## A screen of crystals of three elements for a given volume per atom

Target: a volume per atom of 23.255 Å³ ± 0.700 Å³, sought among 13 crystals of three elements. Each candidate is a separate PW91 calculation in GPAW. The mean atomic mass of each candidate is already known and is listed below.

| candidate | structure | mean atomic mass (u) |
|---|---|---|
| NbWMo | P3m1 | 124.2 |
| CuAgPt | P3m1 | 122.2 |
| TaSiC2 | P6_3mc | 58.3 |
| GaInSb2 | P3m1 | 107.0 |
| GaAlAs2 | P3m1 | 61.6 |
| NaTaO3 | R-3 | 50.4 |
| MgHgSe2 | P3m1 | 95.7 |
| SiGe4Sn3 | P-43m | 84.3 |
| In2AsP | R3m | 83.9 |
| TiAlNi2 | Heusler | 48.1 |
| NaAlO2 | Fd-3m | 20.5 |
| ZnGa2O4 | spinel | 38.4 |
| Ga2CdO4 | spinel | 45.1 |

The choice was guided by earlier results for crystals of three elements: where the mean atomic mass is higher, the volume per atom is mostly larger as well. A first calculation for TaSiC2 returns 12.476 Å³. The value is below the target, so GaInSb2 is chosen for its higher mean atomic mass of 107.0 u. Its result is 32.863 Å³. Taking the last two results as points on a straight line places the target at a mean atomic mass near 84.0 u. With 83.9 u, In2AsP is the nearest remaining candidate. It gives 27.812 Å³. Draw a straight line through the last two results. It reaches the target near a mean atomic mass of 63.1 u. The closest remaining candidate is GaAlAs2 (61.6 u), and it gives 23.698 Å³. As this is close enough to the target of 23.255 Å³, no further crystals were examined.